# Finding the biaxial strain in the (001) plane that gives Al2InAsP2 (I-4m2) a chosen minimum direct gap

This page records a search for the biaxial strain in the (001) plane at which the minimum direct gap of Al2InAsP2 (I-4m2) comes to 2.25 eV, with a tolerance of 0.02 eV. All runs use HSE06@PBE in GPAW 26.7.0. The geometries used here come from an earlier relaxation with PBEsol. The set of possible runs is fixed: -3, -1.5, 0, +1.5 and +3 %.

The search begins with a run at 0 %, giving 2.50 eV. That is too high, and a single run does not show which way to go, so a second run is made at +1.5 %. It gives 2.44 eV. That was a move in the right direction, though not far enough, so we go on to +3 %, which gives 2.26 eV. With 2.26 eV at +3 %, the target of 2.25 eV is met, after three runs in total.